The biaxial strain in the (0001) plane required for the minimum direct gap of Al2GaInP4 (R3m) to reach 1.898 eV, within a tolerance of 0.008 eV, is located by a series of r2SCAN+D4 runs in VASP. The crystal structures had been relaxed beforehand with PBEsol. The accessible settings were limited to -3, -2, -1 and 0 %, and no intermediate values were considered.

An initial run at -3 % yields 1.915 eV. The value from the first run at an extreme setting was found to be too high, which left settings on one side only. -1 % was taken next and gave 1.829 eV.

The target is bracketed by the runs at -3 % and -1 %. An intermediate setting, -2 %, gives 1.896 eV. The search is concluded at -2 %, where 1.896 eV meets the target. Three runs were performed in total. If the runs are interpolated, exactly 1.898 eV is reached at about -2.11 %.